The question is what biaxial strain in the (0001) plane brings the band gap of AlFeBi2O6 (R3) to 1.773 eV, give or take 0.010 eV. It is settled by PBE+U calculations in SIESTA 5.4.2. Crystal structures were relaxed with PBEsol before these calculations. The available settings are -2, -1, 0, +1 and +2 %, and no others.

Starting at 0 %, the value comes out at 1.837 eV. That is too high, and one run does not show which way to go. A second run at -2 % gives 1.951 eV. The last two runs, joined by a straight line, point to about +1.1 %. The run is made at +1 %, the nearest setting, and gives 1.774 eV. This is close enough: 1.774 eV at +1 %. Three runs were needed.